At which thickness of a film with (100) faces does Zr2N (rutile) attain a density of states near the Fermi level of 1.1 states/eV per atom (tolerance 0.1 states/eV per atom)? This is addressed with r2SCAN calculations performed in the unnamed plane-wave code. Calculations are available only at the following settings: 5.4, 8.1, 10.7 and 13.4 Å.

At 8.1 Å, the initial calculation yields 0.9 states/eV per atom.

Too low. To determine the trend, a second run is made at 10.7 Å, yielding 0.8 states/eV per atom.

The change was in the wrong direction. Reversing to 5.4 Å gives 1.1 states/eV per atom.

This meets the target of 1.1 states/eV per atom within tolerance, and the search stops.